Finding the thickness of a film with (110) faces that gives GaAs (zinc blende) a chosen minimum direct gap

At which thickness of a film with (110) faces does the minimum direct gap of GaAs (zinc blende) reach 0.95 eV, to within 0.05 eV? We answer this with LDA calculations in VASP. The crystal structures were relaxed beforehand with r2SCAN. Keep in mind that runs can be done only at 4, 10, 16 and 22 Å.

The first run, at 16 Å, gives 0.76 eV. Too low so far, and with one point the direction is unknown. The run at 10 Å gives 0.93 eV. This is within the tolerance, so the search ends here.